What we want is the thickness of a film with (110) faces at which InP (zinc blende) has an electron affinity of 3.61 eV, give or take 0.03 eV. To find it, we run PBE calculations in VASP. These calculations start from structures relaxed earlier with another method, namely PBEsol. The runs available to us cover 4.2, 10.4, 16.6 and 22.9 Å, and nothing in between.

We start at 16.6 Å and get 4.12 eV. That's too high, and from one run we can't tell which way to move, so the next run is at 22.9 Å. It gives 4.21 eV. Since that was the wrong way, the next setting is 10.4 Å, on the other side, with 4.09 eV. That went the right way but not far enough, so we go on to 4.2 Å, which gives 3.60 eV. So we are within the tolerance of the target and can stop here.